### Finding a target degree of spin polarisation near the Fermi level within crystals that contain tin

Goal: a degree of spin polarisation near the Fermi level of 26.9 %, with a tolerance of 3.0 %. Candidates: 9 crystals that contain tin. Method: PBE in VASP, one crystal per run. Earlier calculations give the mean nearest-neighbour distance of each candidate:

| candidate | mean nearest-neighbour distance (Å) |
|---|---|
| VCu2Sn (Ama2) | 2.60 |
| Fe3Cu3Sn2 (P-6m2) | 2.58 |
| CdCuSn2O6 (R3) | 2.10 |
| Cu2GeSnO6 (R3) | 1.98 |
| ZnCuSn2O6 (R3) | 2.06 |
| Mn3Cu3Sn2 (P-6m2) | 2.64 |
| FeCu2Sn (Amm2) | 2.61 |
| Ba2MnSnO6 (P4/mmm) | 2.16 |
| VFe2Sn (Ama2) | 2.52 |

In earlier results on crystals that contain tin, mean nearest-neighbour distances and degrees of spin polarisation near the Fermi level mostly move in opposite directions: a larger mean nearest-neighbour distance, a lower degree of spin polarisation near the Fermi level. That guides the choice.

1. The first candidate is VCu2Sn. Its degree of spin polarisation near the Fermi level comes out as 19.8 %.
2. To bring the value up, the next candidate has a smaller mean nearest-neighbour distance: Fe3Cu3Sn2 (2.58 Å). It returns 3.9 %.
3. The rule of thumb fails for Fe3Cu3Sn2, whose result drifted from the target. More than mean nearest-neighbour distance is at work. To bring the value up, the next candidate has a smaller mean nearest-neighbour distance: VFe2Sn (2.52 Å). It returns 27.6 %.

Done in three runs: this crystal is the one that was looked for.